## A worked search: band gap across crystals of space group P4/nmm that contain fluorine

We have 14 crystals of space group P4/nmm that contain fluorine. We want one with a band gap of 3.58 eV, give or take 0.20 eV. Each candidate is calculated in turn, using PBE+D3(BJ) in GPAW 26.7.0.

We already know the mean atomic mass for every candidate. Here it is:

\begin{tabular}{lr}
\hline
candidate & mean atomic mass (u) \\
\hline
BaAuTeF & 120.2 \\
CaCdF4 & 38.1 \\
CaGeF4 & 31.4 \\
In2BiF & 114.4 \\
PIF4 & 39.0 \\
CaPbF4 & 53.9 \\
BaCuTeF & 86.9 \\
BaPbF4 & 70.1 \\
BaLiTeF & 72.7 \\
BaSnF4 & 55.3 \\
SrCaF4 & 33.9 \\
CaSnF4 & 39.1 \\
BaAgTeF & 97.9 \\
SbIF4 & 54.1 \\
\hline
\end{tabular}

Among crystals of space group P4/nmm that contain fluorine, a higher mean atomic mass mostly goes with a smaller band gap. This guides our choice.

We begin with CaGeF4. Its calculated band gap is 4.20 eV.

Too high, so the next pick has a higher mean atomic mass. That is CaSnF4, at 39.1 u, and it comes out at 3.46 eV.

Target met. The result for CaSnF4 is 3.46 eV. The search took two runs in all.